The aim is to find the biaxial strain in the (001) plane that gives ZnIr2B2 (I4/mmm) a maximum zone-centre phonon frequency without LO shift of 730 cm⁻¹, to within 2 cm⁻¹. Runs with PBE in VASP 6.6.1 settle the question. Runs are available only at the following settings: -3.6, -2.4, -1.2 and 0 %.

The first calculation is done at 0 % and comes out at 714 cm⁻¹. A first run at the edge of the range gave too low a value. There is nothing further out to try, so the search moves inward to −2.4 %, which yields 731 cm⁻¹. The result lies within the tolerance, and the search is finished.